### Setting the biaxial strain in the (001) plane to reach a wanted minimum direct gap for InHgAsS3 (Cc)

We want the biaxial strain in the (001) plane that brings the minimum direct gap of InHgAsS3 (Cc) to 1.624 eV, with a tolerance of 0.006 eV. To find it, we run calculations with HSE06@PBE in GPAW 26.7.0 at several settings. The structures used here were relaxed beforehand with PBE. The available settings are limited to -0.75, 0, +0.75 and +1.5 %.

The first run, at 0 %, gives 1.555 eV. We are below the target and need a second point to find the direction. At +1.5 %, the result is 1.624 eV. This meets the target of 1.624 eV within the tolerance, which took two runs in all.